This section determines, by calculation with MACE-MPA-0 in MACE 0.3.16, the biaxial strain in the (001) plane that gives Lu2CdS4 (spinel) a density of 5.71 g/cm³ to within 0.01 g/cm³. At settings other than -1.6, -0.8, 0, +0.8 and +1.6 %, no runs could be done.

The search begins at 0 %, where the result is 5.68 g/cm³. It is known that stretching a crystal usually lowers its density. With the current value too low, the search therefore moves to -0.8 %, where the result is 5.71 g/cm³. This lies within the tolerance, and the search ends after two runs.